## Finding the right biaxial strain in the (001) plane for the maximum atomic spin moment of MnSi (P2_13)

We looked for the biaxial strain in the (001) plane that brings the maximum atomic spin moment of MnSi (P2_13) to 0.91 μB, with a tolerance of 0.01 μB, using PBEsol in VASP. The calculations could be done at -2.4, -1.6, -0.8 and 0 % only.

The first run, at 0 %, gives 0.96 μB. The value from the first run, at the extreme setting, was too high. With only one direction left to go, we moved on to -0.8 %. This run gave 0.94 μB. We moved in the right direction, just not far enough. Going on to -1.6 % gives 0.90 μB. This meets the target of 0.91 μB within the tolerance, which ends the search.

The table below lists all the runs described above, in the order in which they were made.

| strain (%) | max. spin moment of an atom (μB) |
|---|---|
| 0 | 0.96 |
| -0.8 | 0.94 |
| -1.6 | 0.90 |